This workflow looks for the pressure that brings the lattice parameter a of AlGa3O6 (Cm) to 12.3210 Å, allowing a deviation of 0.0100 Å, and answers the question with PBE calculations in SIESTA. The available settings are 0, 2, 4 and 8 GPa, and runs at any other setting are not possible.

The search begins at 0 GPa, where the calculation gives 12.3950 Å. The value obtained so far is too high. Because pressure usually shortens the lattice parameters, the search moves to 4 GPa, which gives 12.2584 Å. The linear estimate from the last two runs is about 2.2 GPa. Taking the nearest available setting, 2 GPa, the calculation gives 12.3272 Å. Since the result falls inside the tolerance, the search is complete after three runs.